We search among 13 crystals of four elements for one with a minimum direct gap of 2.22 eV within 0.10 eV, computing one candidate at a time with LDA in VASP. Earlier calculations give the mean nearest-neighbour distance for every candidate, as the following table shows.

| candidate | mean nearest-neighbour distance (Å) |
|---|---|
| LaScAl2O6 (Imm2) | 1.9424 |
| ScAlGa2N4 (Pm) | 1.9150 |
| Ga5SbAs2P2 (I-4m2) | 2.4084 |
| CaHfAl2O6 (R32) | 1.9119 |
| Sc3GaIn2N6 (C2/m) | 2.1828 |
| NaSc2NbO6 (P4mm) | 2.0166 |
| ScInCu2O4 (P-3m1) | 1.8799 |
| Cs2Nb2I3Br3 (Amm2) | 2.8676 |
| Al3GaB2N6 (P3m1) | 1.7162 |
| ScGa2InO6 (R3) | 1.9550 |
| AlIn2AsP2 (Imm2) | 2.4248 |
| SrHf2SnO6 (Amm2) | 2.0835 |
| AlCuC2O6 (R-3) | 1.4374 |

Among crystals of four elements, a larger mean nearest-neighbour distance has mostly gone together with a smaller minimum direct gap in earlier results, and the search makes use of this.

For CaHfAl2O6, the first candidate, we obtain a minimum direct gap of 3.97 eV. This is too high, so we take a crystal with a larger mean nearest-neighbour distance next: Ga5SbAs2P2, whose mean nearest-neighbour distance is 2.4084 Å. It gives 0.48 eV. A straight line through the two latest results points to a mean nearest-neighbour distance near 2.1609 Å. Of the candidates left, Sc3GaIn2N6 (2.1828 Å) fits best. It gives 0.80 eV. This is too low, so we take a crystal with a smaller mean nearest-neighbour distance next: ScAlGa2N4, whose mean nearest-neighbour distance is 1.9150 Å. It gives 2.98 eV. From a linear estimate through the last two points, the target lies at a mean nearest-neighbour distance of about 2.0084 Å. NaSc2NbO6, at 2.0166 Å, comes closest and returns 2.16 eV. This crystal matches the target of 2.22 eV, and the search stops after five runs.